Among 11 germanium-doped crystals, we look for one with a maximum gap near the Fermi level of 1.492 eV, within 0.100 eV, calculating each candidate separately with PBEsol in the unnamed code. For each candidate, the distance to the site's neighbours is already available from earlier calculations.

| candidate | crystal structure | defect | mean distance to neighbours (Å) |
|---|---|---|---|
| CuPN2 | I-42d | Ge-doped, cell of 32 atoms | 2.17 |
| ScSiSe3 | – | Ge-doped, sheet, cell of 40 atoms | 2.36 |
| Mg2InAgTe4 | I-42m | Ge-doped, cell of 32 atoms | 2.75 |
| YGaO3 | P6_3cm | Ge-doped, cell of 30 atoms | 1.94 |
| MgSiN2 | Pna2_1 | Ge-doped, cell of 32 atoms | 2.23 |
| Sn2Pb4Te5Se | P3m1 | Ge-doped, cell of 36 atoms | 3.05 |
| LuVO4 | I4_1/a | Ge-doped, cell of 24 atoms | 1.78 |
| MnCr2O4 | spinel | Ge-doped, cell of 28 atoms | 1.95 |
| ScNbO4 | P2/c | Ge-doped, cell of 48 atoms | 1.92 |
| YAlO3 | Pnma | Ge-doped, cell of 40 atoms | 2.04 |
| SiC2N4 | Pn-3m | Ge-doped, cell of 56 atoms | 1.63 |

Among germanium-doped crystals, a larger distance to the site's neighbours mostly goes with a smaller maximum gap near the Fermi level, according to earlier results. The search uses this to choose the next candidate.

Calculating Ge-doped Mg2InAgTe4 first gives a maximum gap near the Fermi level of 0.403 eV.

The result lies below the target. The next candidate therefore has a smaller distance to the site's neighbours: Ge-doped MgSiN2, at 2.23 Å, which gives 1.860 eV.

A linear estimate based on the last two results points to a distance to the site's neighbours of about 2.36 Å, and Ge-doped ScSiSe3, the nearest remaining candidate at 2.36 Å, yields 1.121 eV.

No match was found. The expected distance to the site's neighbours lies between 2.23 Å and 2.36 Å, based on the results collected and on the rule that steered the search. None of the candidates not yet tried falls inside this interval. The one that came closest was Ge-doped MgSiN2, with 1.860 eV.